We calculate the cohesive energy of 8 crystals of two elements one by one with r2SCAN in VASP 6.6.1 until one reaches 5.411 eV/atom within 0.080 eV/atom.

The table below collects the volume per atom of every candidate from earlier calculations.

```
candidate,volume per atom (Å³)
AlP (P4_2/mnm),21.420
MgC2 (P4_2/mnm),12.683
CaF2 (rutile),15.940
GaAs (zinc blende),22.758
AlSb (zinc blende),29.557
CN (Pnnm),6.167
SiS2 (rutile),17.746
BaO2 (I4/mmm),16.586
```

Earlier results for crystals of two elements show that those with a larger volume per atom mostly have a lower cohesive energy. This guides the choice of candidates. The first candidate is GaAs, and its cohesive energy comes out as 3.311 eV/atom. Since the result is too low, the next candidate has a smaller volume per atom. We choose CN (6.167 Å³) and obtain 5.798 eV/atom. We continue with MgC2, whose volume per atom is larger at 12.683 Å³, because the last result is too high. This yields 5.336 eV/atom. With this value within the tolerance, the search has found its crystal after three runs.